The question here is which of 11 crystals that contain rubidium has a maximum zone-centre phonon frequency without LO shift of 527.42 cm⁻¹, within 10.00 cm⁻¹. We calculate the maximum zone-centre phonon frequency without LO shift for one candidate at a time, using PBE in VASP.

The candidates and their volume per atom, as known from earlier calculations, are these:

```
candidate           structure  volume per atom (Å³)
RbI                 CsCl type                 45.23
Cs2RbYCl6               Fm-3m                 38.61
Cs2Rb2Se3S3                Cm                 36.41
RbTaO3                    R3m                 13.69
CsRb3Br2Cl2            I4/mmm                 42.37
RbCuTe                 P4/nmm                 30.28
RbInTe2                I4/mcm                 38.67
CsRbSnI6                F-43m                 47.56
RbF                  P6_3/mmc                 28.51
RbMgF3       cubic perovskite                 14.01
RbNaF2                   R-3m                 17.90
```

In crystals that contain rubidium, as earlier results show, the maximum zone-centre phonon frequency without LO shift mostly decreases as the volume per atom becomes larger. This served as our guide in the search.

We start with RbNaF2, which gives 266.86 cm⁻¹. Since the value is too low, the next choice is RbTaO3, with a smaller volume per atom of 13.69 Å³. Its result is 525.40 cm⁻¹. Since this crystal meets the target, we stop here.